# Finding a target mean nearest-neighbour distance for MgZnAl4O8 (F-43m) by varying the biaxial strain in the (001) plane

We want to find the biaxial strain in the (001) plane at which MgZnAl4O8 (F-43m) has a mean nearest-neighbour distance of 1.906 Å, allowing 0.001 Å either way. Each run is a calculation with PBEsol in VASP. Runs are available at 0, +1.2, +2.4 and +3.6 % and at no other settings.

A first calculation at 0 % yields 1.923 Å. The value from the first run, made at the end of the range, is too high. The remaining settings all lie on one side, so +2.4 % comes next. It yields 1.912 Å. A straight line through the last two runs reaches the target at about +3.7 %. The nearest available setting is +3.6 %, which gives 1.906 Å. This is within the tolerance of the target, so the search ends here after three runs.